Which of 9 sheets that contain silicon has a band gap of 1.828 eV, within 0.010 eV? To find out, I calculated the band gap of the candidates one at a time with r2SCAN in VASP.

Earlier calculations provide the mean nearest-neighbour distance for all of the candidates, which I list here.

```
candidate     mean nearest-neighbour distance (Å)
Zn3SiPb2Cl18                                2.399
ZnSiCl6                                     2.252
SiSn2S6                                     2.393
Cd3SiPb2Cl18                                2.469
Hg3SiPb2Cl18                                2.475
Si5C3                                       1.851
In2Si2TeS5                                  2.278
InSiTeS2                                    2.320
SiSn2Te4Se2                                 2.700
```

Among sheets that contain silicon, a larger mean nearest-neighbour distance has mostly gone together with a smaller band gap in earlier results, and this guided the search.

The first calculation, for In2Si2TeS5, gave 1.983 eV.

That is too high, so I took a crystal with a larger mean nearest-neighbour distance next: SiSn2S6, with a mean nearest-neighbour distance of 2.393 Å. It gave 1.678 eV.

Joining the last two results by a straight line suggests a mean nearest-neighbour distance of about 2.336 Å. I took InSiTeS2 (2.320 Å), the nearest of those left, and obtained 1.822 eV.

This is the crystal I was looking for, so the search ends here.